# Finding a target elastic constant C12 among crystals that contain magnesium

Goal: among 13 crystals that contain magnesium, find one with an elastic constant C12 of 85.2 GPa within 3.0 GPa. Each candidate is calculated in turn with MACE-MPA-0 using MACE. Each candidate's formation energy, known from earlier calculations, is shown in the table.

| candidate | formation energy (eV/atom) |
|---|---|
| MgZnAl4S8 (F-43m) | -1.1036 |
| Mg2HgO3 (P-3m1) | -1.9049 |
| LiMg2InS4 (I-42m) | -1.1887 |
| MgHg3S2O2 (P3m1) | -0.6021 |
| Mg2Sc6C (Fm-3m) | -0.1933 |
| MgZnIn4O8 (F-43m) | -1.8461 |
| Mg2Cd2AgAu (P-6m2) | -0.2138 |
| PrMg3 (Fm-3m) | -0.1199 |
| Mg3ZnO4 (Pm-3m) | -2.4907 |
| Mg3CdO4 (P-4m2) | -2.3300 |
| Mg7Ti (Fm-3m) | 0.0969 |
| LaMg2Al3 (P6/mmm) | -0.2031 |
| MgSnN2 (I-42d) | -0.3914 |

Among crystals that contain magnesium, earlier results show that a higher formation energy mostly goes with a lower elastic constant C12, and the choice follows this. With Mg2Sc6C as the starting point, the result is 49.7 GPa. That is too low, so a crystal with a lower formation energy is next: LiMg2InS4, whose formation energy is -1.1887 eV/atom. It gives 38.6 GPa. Against expectation, LiMg2InS4 lands further from the target. Clearly formation energy alone does not decide, and the search continues. With the value too low, Mg3ZnO4 is tried next for its lower formation energy of -2.4907 eV/atom. Result: 106.0 GPa. From the last two results, a straight line points to a formation energy near -2.0889 eV/atom. Running Mg2HgO3, at -1.9049 eV/atom, gives 83.9 GPa. That matches the target of 85.2 GPa, so this is the crystal the search was looking for. Total: four runs.